Picking a crystal with a set band gap from crystals that contain antimony

Among 9 crystals that contain antimony, which one reaches a band gap of 1.04 eV, within 0.04 eV? Candidates are calculated one by one with B3LYP in PySCF. Before these runs, all structures were relaxed with r2SCAN. Each candidate's mean atomic mass is already available and listed here.

| candidate | structure | mean atomic mass (u) |
|---|---|---|
| Al4SbAs3 | P-43m | 56.81 |
| GaSb | zinc blende | 95.74 |
| RuSb2 | Pnnm | 114.86 |
| TiCoSb | half-Heusler | 76.19 |
| Li3Sb | Fm-3m | 35.65 |
| In4SbP3 | P-43m | 84.25 |
| Al2Ga2SbAs3 | Cmm2 | 67.49 |
| AlIn3Sb4 | Amm2 | 107.31 |
| Ga4SbAs3 | P-43m | 78.18 |

The choice is guided by a trend seen in earlier results for crystals that contain antimony: a higher mean atomic mass mostly goes with a smaller band gap.

I began with AlIn3Sb4 and got a band gap of 0.95 eV.

That is too low, so a crystal with a lower mean atomic mass comes next: GaSb, whose mean atomic mass is 95.74 u. It gives 0.89 eV.

Here GaSb breaks the rule of thumb, moving away from the target, so more than mean atomic mass matters. To bring the value up, Ga4SbAs3 is next, as its mean atomic mass is lower (78.18 u). The result is 1.10 eV.

Drawing a straight line through the last two points, the target sits near a mean atomic mass of 83.20 u. The closest remaining candidate is In4SbP3 at 84.25 u, which gives 1.02 eV.

It falls within the tolerance, so the crystal has been found.